The question is at which pressure the density of GeSn (I-4m2) reaches 7.441 g/cm³, within 0.030 g/cm³. Calculations with r2SCAN in VASP 6.6.1 answer it. Calculations are available only at 0, 2, 4 and 6 GPa.

The initial run at 2 GPa yields 7.078 g/cm³. Since pressure raises the density and the present value is too low, 4 GPa is the natural next setting. It yields 7.260 g/cm³.

By a linear estimate from the last two runs, the target lies at about 6.0 GPa. The nearest setting, 6 GPa, yields 7.429 g/cm³. The search thus ends after three runs, the target of 7.441 g/cm³ being met within the tolerance.

Each run described above appears in the table below, in the order carried out.

| pressure (GPa) | density (g/cm³) |
|---|---|
| 2 | 7.078 |
| 4 | 7.260 |
| 6 | 7.429 |